A value of the biaxial strain in the (0001) plane is looked for at which the c-axis lattice thermal conductivity at 300 K of AlN (wurtzite) lies within 5.00 W/(m K) of 243.32 W/(m K). The calculations are done in UPET 0.3.1 with PET-OMAD-S. Runs are restricted to a fixed set of settings, namely -1.2, 0, +1.2 and +2.4 %.

The search is started at 0 %, where 256.87 W/(m K) is obtained. Since the value is too high and the right direction is not yet known, a second run is made at +2.4 %. This gives 210.77 W/(m K). A linear estimate from the last two runs puts the target at about +0.7 %. Since the nearest setting that can be used is +1.2 %, the next run is made there. It gives 232.16 W/(m K). No available setting gives a result within the tolerance. The target, 243.32 W/(m K), falls between the results of 0 % and +1.2 %, which are adjacent settings. Of these, +1.2 % comes closest, with 232.16 W/(m K). If a straight line is drawn between the two results, it meets the target at roughly +0.7 %.